The aim is to find the share of Ga replaced by In at which Al4Ga3As6P (Cm) has a lattice parameter a of 13.431 Å, within 0.020 Å. Each run is a PBE calculation in SIESTA. Runs are possible at 0, 33.3, 66.7 and 100 % only.

A first calculation at 33.3 % yields 13.571 Å. Too high. To find the direction, a second run follows at 0 %, giving 13.433 Å. The target of 13.431 Å is reached at 0 %, with 13.433 Å, after two runs.